Identification of a crystal with a given ionisation energy from among films that contain arsenic

Among 11 films that contain arsenic, one is sought whose ionisation energy equals 5.372 eV within 0.040 eV. The candidates are calculated one after the other with PBEsol in GPAW. For each candidate, the mean nearest-neighbour distance has already been calculated. The values are as follows.

| candidate | crystal structure | film | mean nearest-neighbour distance (Å) |
|---|---|---|---|
| Ga4As3P(010) | Cm | 4.0 Å | 2.371 |
| MgGeAs2(110) | I-42d | 8.4 Å | 2.447 |
| Li2AlCuAs2(11-20) | R3m | 4.1 Å | 2.432 |
| In2AsP(11-20) | P3m1 | 8.4 Å | 2.540 |
| AlGa2As3(010) | Cm | 18.1 Å | 2.453 |
| CaCd2As2(11-20) | P-3m1 | 6.6 Å | 2.718 |
| InBAsP(11-20) | P3m1 | 3.7 Å | 2.065 |
| AlGa2In2As5(010) | Cm | 8.2 Å | 2.484 |
| GaInAs2(11-20) | P3m1 | 8.3 Å | 2.491 |
| Al2In3SbAs4(010) | Cm | 8.5 Å | 2.539 |
| Al3AsP2(11-20) | P3m1 | 3.9 Å | 2.320 |

The choice is guided by earlier results for films that contain arsenic: where the mean nearest-neighbour distance is larger, the ionisation energy mostly takes a smaller value.

The first candidate is GaInAs2(11-20), whose ionisation energy comes out as 5.155 eV.

The result lies below the target. The next choice is therefore Li2AlCuAs2(11-20), whose mean nearest-neighbour distance of 2.432 Å is smaller. Its result is 3.876 eV.

Against the rule of thumb, the result for Li2AlCuAs2(11-20) lies further from the target. Evidently the mean nearest-neighbour distance does not account for everything, and the search goes on. Since the value is too low, a candidate with a smaller mean nearest-neighbour distance is chosen, namely Al3AsP2(11-20) (2.320 Å). The calculation gives 5.914 eV.

A straight line through the last two results puts the target at a mean nearest-neighbour distance of about 2.350 Å. Of the crystals left, Ga4As3P(010) comes nearest, with 2.371 Å. It gives 5.346 eV.

This crystal is therefore the one sought, and the search ends.